Among 12 crystals of three elements, we seek a crystal whose Debye temperature equals 235.06 K to within 6.00 K. Candidates are calculated one after the other with EAM, using LAMMPS 22 Jul 2025.

Values of the mean nearest-neighbour distance are available for every candidate from prior calculations. They are given in the table.

| candidate | structure | mean nearest-neighbour distance (Å) |
|---|---|---|
| Co3Ni2Cu3 | P2/m | 2.499 |
| Co2NiCu3 | P-3m1 | 2.508 |
| TiAgPt2 | P4/mmm | 2.808 |
| Co2Ni3Pd | P3m1 | 2.503 |
| Fe3Ni4Pt | P4/mmm | 2.483 |
| Co2NiAg | I4/mmm | 2.627 |
| CoNiPd2 | P2/m | 2.639 |
| Ta8Ni3Pt | P422 | 2.567 |
| Fe2Co2Pt | R3m | 2.524 |
| Ti3TaW4 | Cmmm | 2.743 |
| Co4NiPt2 | C2/m | 2.495 |
| Co2CuPt | P2/m | 2.554 |

In earlier results for crystals of three elements, the mean nearest-neighbour distance and the Debye temperature mostly move in opposite directions, a larger mean nearest-neighbour distance corresponding to a lower Debye temperature. This trend directs the search.

The search begins with Fe2Co2Pt. Its Debye temperature is 286.52 K.

The result exceeds the target. The next candidate is therefore Co2NiAg, whose mean nearest-neighbour distance is larger at 2.627 Å. Its result is 305.01 K.

Against the expected tendency, Co2NiAg lies further from the target than the previous candidate. The mean nearest-neighbour distance is thus not the only factor, and the search goes on. Since the value is too high, the search moves to a larger mean nearest-neighbour distance and takes Ti3TaW4 (2.743 Å), which yields 326.55 K.

The result for Ti3TaW4 moved away from the target, contrary to the rule of thumb, so the mean nearest-neighbour distance alone does not determine the outcome. The search continues. Since the value is too high, the search moves to a larger mean nearest-neighbour distance and takes TiAgPt2 (2.808 Å), which yields 235.87 K.

Since this crystal matches the target of 235.06 K, the search concludes with it.